## Finding a crystal with a given maximum gap near the Fermi level among point defects in crystals that contain germanium

Below, 11 point defects in crystals that contain germanium are examined one at a time until one has a maximum gap near the Fermi level within 0.070 eV of 2.174 eV. Each maximum gap near the Fermi level is calculated with PBE in the unnamed code. The distance to the site's neighbours of each candidate is known from earlier calculations and is listed below.

```
candidate   crystal structure                      defect  mean distance to neighbours (Å)
HfGeO4                 I4_1/a  Bi-doped, cell of 24 atoms                             2.12
Sc2ZnGeO6                  R3                     4.17% F                             2.32
Ge3N4                   Fd-3m   S-doped, cell of 28 atoms                             2.34
Si7Ge                      Pm   P-doped, cell of 32 atoms                             2.37
Si3GeO8                  Cmmm  Nb-doped, cell of 48 atoms                             2.00
MgGeSnO5                 Amm2   F-doped, cell of 48 atoms                             2.20
Zn2GeSnN4                  Pc  Sb-doped, cell of 32 atoms                             2.04
Zn2SiGeAs4                I-4  In-doped, cell of 32 atoms                             2.62
Ge4Te3S                    Cm  Cl-doped, cell of 32 atoms                             2.87
Si5GeC4                   I-4  Sn-doped, cell of 40 atoms                             2.18
Zn2GeSnO6                  R3   F-doped, cell of 40 atoms                             2.27
```

For point defects in crystals that contain germanium, earlier results suggest that a larger distance to the site's neighbours usually comes with a smaller maximum gap near the Fermi level, and the search follows this.

The search begins with Sn-doped Si5GeC4, and the result is 0.935 eV. Since the value falls short of the target, Nb-doped Si3GeO8 was taken next because of its smaller distance to the site's neighbours of 2.00 Å. The result is 2.178 eV. So this is the crystal that was looked for, and no further candidates need to be checked.